Among 13 crystals that contain vanadium, one with a bulk modulus of 38 GPa (tolerance 8 GPa) is sought. Candidates are calculated one after the other with PET-OMat-S in UPET 0.3.1.

For each candidate, the formation energy is already known from previous calculations. The values are:

```
candidate  structure  formation energy (eV/atom)
VCo4Si        Pmc2_1                      -0.306
TaNbVN3        P-6m2                      -1.140
V4Fe4N          Imm2                      -0.197
V6PtSi          Pm-3                      -0.457
HfV2WN2         P4mm                      -0.754
VWB2            Amm2                      -0.649
ZrV2MoSi4       Pmm2                      -0.289
HfTaVN3         P3m1                      -1.247
NbVTe5          Amm2                      -0.055
Ti3VSi3Ge         Pm                      -0.612
V6AlSiC4       P-6m2                      -0.553
VMoAs2          P3m1                      -0.323
VCrCd2Pt2        R3m                       0.176
```

Since earlier results for crystals that contain vanadium show that a higher formation energy mostly goes with a lower bulk modulus, the formation energy serves as a guide in this search. A first calculation, for V6PtSi, yields 194 GPa. To bring the value down, we go to a higher formation energy. The candidate NbVTe5, at -0.055 eV/atom, gives 38 GPa. The search ends with NbVTe5, whose result of 38 GPa meets the target after two runs.